## Search over biaxial strain in the (0001) plane for a wanted mean nearest-neighbour distance of Ga2CdSnO6 (P-3m1)

Calculations with CHGNet 0.3.0+D3(BJ) in the chgnet package determine the biaxial strain in the (0001) plane that brings the mean nearest-neighbour distance of Ga2CdSnO6 (P-3m1) to 1.9664 Å within 0.0010 Å. Only the settings -2, -1, 0, +1 and +2 % are available for runs.

Starting at 0 %, the result is 1.9712 Å. Current value: too high. Because stretching a crystal usually moves its atoms apart, the search moves to -2 % and obtains 1.9613 Å.

By a straight line through the last two runs, the target lies at about -1.0 %. Run at -1 %, the nearest available: 1.9658 Å. The search is complete after three runs, as this result lies within tolerance.